Control of the density of In3Ni8Bi (P-6m2) by pressure

This search seeks the pressure at which the density of In3Ni8Bi (P-6m2) equals 10.17 g/cm³ within 0.02 g/cm³, computed with PBE in VASP 6.6.1. Calculations are available only at 0, 1.5, 3 and 6 GPa.

The first run, at 0 GPa, gives 9.75 g/cm³. With the value too low, the next step follows from physics: pressure raises the density. Hence 1.5 GPa, giving 9.87 g/cm³. A linear estimate from the last two runs points to about 5.3 GPa. We run the nearest setting, 6 GPa, and obtain 10.17 g/cm³. This satisfies the tolerance, and the search is complete after three runs.